Finding the pressure at which AlGaIn2O6 (P-6m2) reaches a given minimum direct gap

The minimum direct gap of AlGaIn2O6 (P-6m2) depends on the pressure. We seek the setting that gives 2.152 eV, within 0.020 eV, using calculations with RPBE in GPAW. Runs may be carried out at 0, 3, 6 and 9 GPa, and at no other settings.

A first calculation at 0 GPa gives a value of 1.778 eV. The first run was placed at one end of the range of settings, and its result came out too low. Only settings on one side are left to try, so the search moves to 3 GPa, which gives 1.910 eV. A straight line through the last two runs reaches the target at about 8.5 GPa. The nearest available setting is 9 GPa, which gives 2.152 eV. This lies within the tolerance of the target, and the search ends here after three runs.